At which share of P replaced by N does the volume per atom of TaNbP2 (C2) come to 11.9 Å³, within 0.2 Å³? We determine this with PBE in VASP 6.6.1. The available settings are 0, 33.3, 66.7, 83.3 and 100 %, and no others.

We start at 33.3 % and obtain 14.4 Å³. The result exceeds the target, but one run alone does not indicate the direction. A second run at 0 % gives 15.9 Å³. A linear estimate from the last two runs places the target near 89 %. We run at 83.3 %, the closest setting available, and obtain 11.8 Å³. The value falls within the tolerance, and the search concludes here.